**Biaxial strain in the (0001) plane required for a given maximum zone-centre phonon frequency without LO shift of CdSnO3 (R32)**

At which biaxial strain in the (0001) plane does CdSnO3 (R32) attain a maximum zone-centre phonon frequency without LO shift of 627 cm⁻¹, within 3 cm⁻¹? The question was addressed by a series of MACE-MPA-0 calculations in MACE. The runs are restricted to the settings -3, -1.5, 0, +1.5 and +3 %.

The first setting tested was 0 %, giving 600 cm⁻¹.

A value below the target was obtained, and one run alone gives no direction, so +1.5 % was tried next, with the result 589 cm⁻¹.

Joining the last two results by a straight line puts the target at roughly −3.7 %. At −3 %, the nearest available setting, the result was 627 cm⁻¹.

This is within the tolerance of the target, and the search was ended after three runs.

For reference, the runs described above are tabulated below in order of execution.

| strain (%) | max. phonon at Γ, no LO shift (cm⁻¹) |
|---|---|
| 0 | 600 |
| 1.5 | 589 |
| −3 | 627 |